Suppose we want the in-plane stress of PbS (P6_3mc) to be 0.507 GPa, within 0.100 GPa. At which biaxial strain in the (0001) plane does this happen? We find out through calculations with rev-vdW-DF2, run in VASP 6.6.1. Only -2, -1, +1 and +2 % are available as settings for the runs, and any answer must be chosen from among them.

Our first calculation, at +2 %, yields 1.014 GPa.

With a value that is too high, we can use what physics tells us to pick the next setting. In this case more stretching needs more tensile stress, which points toward +1 %, and that setting gives 0.515 GPa.

This is close enough to 0.507 GPa to count as a match, so no further runs are needed. In total we made two runs.